# Identifying a crystal with the required change in volume per atom from among gallium-doped crystals that contain nitrogen

We require a crystal, from 14 gallium-doped crystals that contain nitrogen, whose change in volume per atom is 1.3 % (tolerance 0.1 %). Each candidate is calculated in turn with UPET at the PET-OMat-S level. The distance to the site's neighbours of each candidate is known from earlier calculations and is listed below.

\begin{tabular}{lrrr}
\hline
candidate & crystal structure & defect & mean distance to neighbours (Å) \\
\hline
Ti2AlN & P6\_3/mmc & Ga-doped, cell of 32 atoms & 2.913 \\
HgSiN2 & R3m & Ga-doped, cell of 28 atoms & 1.850 \\
Y3Sc3InN7 & R3m & Ga-doped, cell of 42 atoms & 2.321 \\
Zn3N2 & Ia-3 & Ga-doped, cell of 40 atoms & 2.016 \\
Si3N4 & P6\_3/m & Ga-doped, cell of 28 atoms & 1.887 \\
Si3Ge3N8 & R3 & Ga-doped, cell of 28 atoms & 1.945 \\
Sc2AlInN4 & I-4m2 & Ga-doped, cell of 32 atoms & 2.257 \\
MgHfN2 & I-42d & Ga-doped, cell of 32 atoms & 2.007 \\
Mg2SiSnN4 & I-4 & Ga-doped, cell of 32 atoms & 1.975 \\
Si2SnN4 & Pm & Ga-doped, cell of 28 atoms & 1.892 \\
HfN & rock salt & Ga-doped, cell of 32 atoms & 2.184 \\
InAlN2 & P3m1 & Ga-doped, cell of 36 atoms & 2.037 \\
MnSiN2 & Pna2\_1 & Ga-doped, cell of 32 atoms & 1.949 \\
HfSi5N8 & Pm & Ga-doped, cell of 42 atoms & 1.900 \\
\hline
\end{tabular}

The selection draws on earlier results for gallium-doped crystals that contain nitrogen, in which a larger distance to the site's neighbours has mostly been accompanied by a smaller change in volume per atom.

The first calculation, for Ga-doped Y3Sc3InN7, yields -0.4 %. Next comes Ga-doped MnSiN2, chosen for its smaller distance to the site's neighbours of 1.949 Å because the last result was too low, and it yields 0.9 %. This is below the target, so a crystal with a smaller distance to the site's neighbours was chosen next: Ga-doped HgSiN2, whose distance to the site's neighbours is 1.850 Å. It gives 1.3 %. That matches the target of 1.3 %, so this is the crystal being looked for.